Among 13 films that contain aluminium, one with an ionisation energy of 5.116 eV, within 0.090 eV, is to be found. Candidates are calculated one by one with revPBE in SIESTA 5.4.2. The structures were not relaxed with the same method: that step was done earlier with PBEsol.

We start from known values. The band gap of each candidate has been calculated before, and the table shows the results.

| candidate | crystal structure | film | band gap (eV) |
|---|---|---|---|
| Al3Ga10C2(0001) | – | 12 Å, Al at the surface | 0.15 |
| AlAs(10-10) | wurtzite | 13.9 Å | 1.56 |
| ScAlN2(11-20) | P3m1 | 10.0 Å | 2.41 |
| Sc3AlIn2N6(100) | C2/m | 9.5 Å | 0.52 |
| VAlC2(11-20) | P6_3mc | 6.6 Å | 0.54 |
| AlGaInAs3(010) | Cm | 8.2 Å | 1.21 |
| Y3AlO6(010) | Cm | 3.5 Å | 3.26 |
| ScAlInN3(11-20) | P3m1 | 6.2 Å | 0.39 |
| Al2GaIn3As3P3(010) | Cm | 12.3 Å | 1.22 |
| ScZnAlO4(11-20) | R3m | 8.0 Å | 3.37 |
| GaAl3N4(11-20) | P3m1 | 7.8 Å | 2.56 |
| GaAlN2(11-20) | P3m1 | 4.7 Å | 1.73 |
| YSc2AlN4(010) | Cm | 7.9 Å | 0.47 |

We can be guided by a trend seen before in films that contain aluminium: those with a larger band gap mostly have a higher ionisation energy. The first candidate is AlGaInAs3(010), and its ionisation energy comes out as 4.934 eV. Since the value is too low, we look for a larger band gap. Al2GaIn3As3P3(010), at 1.22 eV, gives 5.057 eV. This is the crystal we were looking for, so the search ends after two runs.